The question is which of 13 crystals that contain tellurium has a band gap of 3.315 eV, within 0.070 eV. Candidates were calculated one after another with PBE0@PBE using GPAW. Relaxation of the crystal structures had been carried out with r2SCAN before these calculations.

Known values of mean atomic mass for the candidates are given in the table.

| candidate | structure | mean atomic mass (u) |
|---|---|---|
| Mg3Zn3Cd2Te8 | Cmm2 | 94.7 |
| Mg2Cd2Te3Se | Fmm2 | 91.9 |
| Pb2TeSe | Cm | 155.2 |
| BeTe | zinc blende | 68.3 |
| MgCdHgTe3 | P3m1 | 120.0 |
| Cd4TeSeS2 | Pmm2 | 90.0 |
| AgHgAsTe3 | Cc | 127.7 |
| Rb2Te | antifluorite | 99.5 |
| YAgTeS | Pmm2 | 89.1 |
| MgPbTeSe | P3m1 | 109.5 |
| Zn2CdTe2Se | Cm | 96.2 |
| ZnCdTe2 | Cm | 108.2 |
| Zn3Pb3Te5Se | P3m1 | 127.9 |

Earlier results for crystals that contain tellurium show that those with a higher mean atomic mass mostly have a smaller band gap. This relation was used to guide the choice of candidates. The calculation for Mg2Cd2Te3Se, taken first, gave 2.747 eV. As the value fell short of the target, BeTe, whose mean atomic mass is lower at 68.3 u, was calculated next and gave 3.341 eV. The result matches the target of 3.315 eV, and the search among the crystals was ended.